I want to know at what biaxial strain in the (001) plane the density of CaHfNi2C2 (P-4m2) comes to 7.488 g/cm³, within 0.020 g/cm³, and I determine this from LDA calculations run in the unnamed code. For this check, calculations are possible at -3, -2, -1 and 0 % only, and I cannot add intermediate settings.

At 0 % the result is 7.320 g/cm³. It is known that stretching a crystal usually lowers its density. The value I have is too low, so I stepped to -1 % on the appropriate side and obtained 7.426 g/cm³.

A linear estimate from the last two points puts the target near -1.6 %. I ran the closest setting, -2 %, and got 7.531 g/cm³. I found no setting that works. -2 % and -1 % are adjacent settings whose results bracket 7.488 g/cm³, yet both miss it by more than the tolerance. The nearer one is -2 %, at 7.531 g/cm³. Linear interpolation puts the target at roughly -1.6 %.